At which thickness of a film with (110) faces does the electron affinity of AlN (zinc blende) come to 2.54 eV, to within 0.03 eV? This question is addressed through PBE0@PBE calculations carried out in GPAW 26.7.0. Structural relaxation had been carried out in advance with PBE, and the resulting geometries were used as given. Only the settings 4.7, 7.8, 10.9 and 14 Å are open to calculation in the present work.

The initial run was made at 14 Å and produced 2.33 eV.

The starting setting was the most extreme one available. Its value fell short of the target. Settings on the far side do not exist, so the search moved the other way. With 7.8 Å, the value is 2.55 eV.

The result is within the tolerance, so no further runs are required.